We need the biaxial strain in the (001) plane that brings the minimum direct gap of Ta2O5 (C2/c) to 3.71 eV, within 0.01 eV. Runs are made with r2SCAN in VASP. Results can be obtained only for 0, +0.5, +1 and +1.5 %.

The first run is at 0 %. It gives 3.79 eV.

Run one was made at an extreme setting and came out too high. That leaves settings on one side only. +1 % is next, with a result of 3.70 eV.

This falls within the tolerance, and the search is done.

For reference, interpolation puts exactly 3.71 eV at about +0.889 %.